Our task is to find, among 9 bromine-doped crystals that contain selenium, a crystal with a change in volume per atom of −0.66 %, within 0.06 %. Each candidate is calculated in turn with rev-vdW-DF2, using VASP. Before starting, we list the distance to the site's neighbours of each candidate, which is known from earlier calculations.

\begin{tabular}{lrrr}
\hline
candidate & crystal structure & defect & mean distance to neighbours (Å) \\
\hline
Zr2Se3S & P3m1 & Br-doped, cell of 24 atoms & 2.8042 \\
WMo3Te5Se3 & P3m1 & Br-doped, cell of 36 atoms & 2.6739 \\
ZrHf3Se5S3 & Cm & Br-doped, cell of 24 atoms & 2.7845 \\
NbW3Se6S2 & P3m1 & Br-doped, cell of 36 atoms & 2.6365 \\
Bi2Sb2Te5Se & Cm & Br-doped, cell of 30 atoms & 3.1301 \\
Sb2Te2Se & P-1 & Br-doped, cell of 30 atoms & 3.1854 \\
CrWSe4 & P-6m2 & Br-doped, cell of 24 atoms & 2.6135 \\
Mo2Te3Se & Pmm2 & Br-doped, cell of 24 atoms & 2.6121 \\
WMoSe3S & P3m1 & Br-doped, cell of 24 atoms & 2.6447 \\
\hline
\end{tabular}

For bromine-doped crystals that contain selenium, earlier results suggest that the distance to the site's neighbours and the change in volume per atom tend to rise together: a larger distance to the site's neighbours mostly comes with a larger change in volume per atom. This helps us choose among the candidates.

1. We start with Br-doped Sb2Te2Se, whose change in volume per atom comes out as 1.23 %.
2. This is too high, so a crystal with a smaller distance to the site's neighbours is chosen next: Br-doped Mo2Te3Se, with a distance to the site's neighbours of 2.6121 Å. It gives −0.69 %.

The result lies close enough to the target of −0.66 %, and this crystal is therefore the one sought.